Task: find the biaxial strain in the (001) plane at which Ni2Ge (Pnma) has a mean nearest-neighbour distance of 2.366 Å, give or take 0.001 Å. Each run uses PBEsol in SIESTA. Runs are only possible at -2.25, -1.5, -0.75 and 0 %.

We start at -1.5 %. The result is 2.361 Å. The result so far is too low. Physics gives a guide here: stretching a crystal usually moves its atoms apart. Following it, we choose -0.75 % and obtain 2.366 Å. The target is met, so the search finishes.